There are 8 crystals of space group R3m to choose from, and the target is a band gap of 1.1 eV, within 0.1 eV. Each candidate gets its own HSE06 calculation in VASP 6.6.1. As a starting point, here is the volume per atom of each candidate from earlier calculations.

\begin{tabular}{lr}
\hline
candidate & volume per atom (Å³) \\
\hline
ZnIn4As4S & 26.9 \\
InCdAsTe & 31.5 \\
Zn2Cd2SeS3 & 23.5 \\
Sn4TeSeS6 & 25.3 \\
SnPbSe2 & 29.6 \\
ZnAl4As4S & 22.3 \\
ZnAlAsSe & 22.9 \\
ZnGa4As4S & 22.3 \\
\hline
\end{tabular}

Guided by earlier results for crystals of space group R3m, the search relies on the finding that those with a larger volume per atom mostly show a smaller band gap.

First up is SnPbSe2, with a result of 0.9 eV. To bring the value up, a crystal with a smaller volume per atom is chosen: ZnIn4As4S, at 26.9 Å³. It gives 0.6 eV. The result for ZnIn4As4S moved away from the target, against the rule of thumb, so volume per atom is not all that counts. The search goes on. To bring the value up, a crystal with a smaller volume per atom is chosen: Sn4TeSeS6, at 25.3 Å³. It gives 1.1 eV. Done: Sn4TeSeS6 gives 1.1 eV, which meets the target after three runs.